The task is to find which of 11 films with (001) faces has an electron affinity of 1.384 eV, within 0.100 eV. We calculate the electron affinity for one candidate at a time with PBE in the unnamed plane-wave code.

Earlier calculations give the mean nearest-neighbour distance for each of the candidates, as listed below.

```
candidate       crystal structure                    film  mean nearest-neighbour distance (Å)
Zr3HfO8(001)                 Immm                  10.4 Å                                 2.04
ScInN2(001)                     –  9 Å, In at the surface                                 2.25
KSbSe2(001)                  P2/c                   6.3 Å                                 2.74
MoPbO4(001)                I4_1/a                  15.4 Å                                 1.92
RbCl(001)               rock salt                  10.0 Å                                 3.32
ScAl2InO6(001)             P2_1/c                   5.1 Å                                 1.86
TaInO4(001)                  P2/c                   5.2 Å                                 1.92
Ba2MnO3(001)                 C2/c                   6.3 Å                                 2.16
SiGeO4(001)                P2_1/c                   9.4 Å                                 1.74
GaInO3(001)                  C2/m                  17.9 Å                                 1.92
TaTeS(001)                  F-43m                  10.6 Å                                 2.55
```

For films with (001) faces, earlier results suggest that the mean nearest-neighbour distance and the electron affinity move in opposite directions: a larger mean nearest-neighbour distance mostly means a smaller electron affinity. The choice of candidate follows this rule.

We start with TaTeS(001), which gives 4.660 eV. The value is above the target, so we go to a larger mean nearest-neighbour distance. RbCl(001), with 3.32 Å, gives 1.314 eV. That matches the target within the tolerance, and the search ends with this crystal.